Among 10 crystals of space group P4mm, the aim is a maximum zone-centre phonon frequency without LO shift of 754 cm⁻¹ within 9 cm⁻¹. Candidates are calculated one after another with PET-OMat-S in UPET.

The table below lists the mean nearest-neighbour distance of each candidate, taken from earlier calculations.

| candidate | mean nearest-neighbour distance (Å) |
|---|---|
| LaYAu2Bi4 | 3.16 |
| Co2Pd2RuSi5 | 2.49 |
| TaCoPtRu | 2.62 |
| Al7Co2Cu3Ru2 | 2.53 |
| CrInCoCu | 2.57 |
| TaAlCoCu | 2.53 |
| Al3CuPtRh | 2.61 |
| Fe2Ni3Pt3 | 2.55 |
| Mn2Ni3Cu3 | 2.52 |
| YSc4AlN6 | 2.16 |

In earlier results for crystals of space group P4mm, those with a larger mean nearest-neighbour distance were mostly the ones with a lower maximum zone-centre phonon frequency without LO shift. This is used to pick the next candidate.

For Fe2Ni3Pt3, the first candidate, the result is 250 cm⁻¹.

The next candidate, YSc4AlN6, has a smaller mean nearest-neighbour distance (2.16 Å), as the last result was too low. It gives 753 cm⁻¹.

The target of 754 cm⁻¹ is met within the tolerance by this crystal, and no further candidates are needed.